### Finding a target volume per atom among crystals of three elements

This section describes a search among 12 crystals of three elements for a volume per atom of 12.7 Å³, allowing 0.6 Å³. Candidates are calculated one at a time with optB86b-vdW in VASP. The mean atomic mass of each candidate is already known and is listed in the table below.

| candidate | structure | mean atomic mass (u) |
|---|---|---|
| InTlS2 | I222 | 95.83 |
| GaHgTe2 | I4/mcm | 131.38 |
| LiZnCu2 | P4/mmm | 49.85 |
| AlCuSn | Ima2 | 69.75 |
| NiMoGe | I4mm | 75.76 |
| WAsBr | P6_3mc | 112.89 |
| W2MoC3 | R32 | 83.28 |
| LiGaGe | half-Heusler | 49.76 |
| HfTiGe2 | Cmmm | 92.90 |
| Al2CS | R3m | 24.51 |
| HfV2H4 | I4_1/a | 40.63 |
| ZnGa2Ni | P-3m1 | 65.88 |

We know from earlier results that, within crystals of three elements, a higher mean atomic mass usually comes with a larger volume per atom, and we let this guide the choice.

We begin with WAsBr, whose volume per atom comes out at 20.4 Å³. The result lies above the target, and we therefore turn to a crystal with a lower mean atomic mass: AlCuSn, whose mean atomic mass is 69.75 u. It gives 17.7 Å³. Since the value is too high, we choose HfV2H4, which has a lower mean atomic mass of 40.63 u. The calculation yields 8.1 Å³. A straight line through the last two results puts the target at a mean atomic mass of about 54.58 u. Of the candidates left, LiZnCu2 comes nearest, at 49.85 u, and it gives 12.4 Å³. Since the result falls within the tolerance, the search ends with this crystal.